Search over biaxial strain in the (100) plane for a wanted volume per atom in Zr2TiMoN4 (P2/m)

For Zr2TiMoN4 (P2/m), find the biaxial strain in the (100) plane that gives a volume per atom of 10.737 Å³, within 0.030 Å³. Method r2SCAN, program VASP. The settings are limited to -1.5, 0, +1.5 and +3 %.

Beginning at 0 %: 10.927 Å³.

So far the value is too high. It is known that stretching a crystal usually gives it more volume, so the next run uses -1.5 % and gives 10.751 Å³. The target of 10.737 Å³ is met within tolerance, so the search stops here.